Finding the biaxial strain in the (110) plane that gives CoSi2 (fluorite) a wanted volume per atom

Question: at what biaxial strain in the (110) plane is the volume per atom of CoSi2 (fluorite) equal to 12.616 Å³, within 0.020 Å³? Method: PBEsol calculations with the unnamed code. Keep in mind that runs can be done at 0, +1, +2 and +3 % and nowhere in between.

A first run at 0 % gives 12.492 Å³.

Because stretching a crystal usually gives it more volume, a value that is too low points to +1 %. That run gives 12.628 Å³.

The result is within the tolerance, so no more runs are needed. The search took two runs.

Between the runs, exactly 12.616 Å³ would lie at about +0.91 %, by interpolation.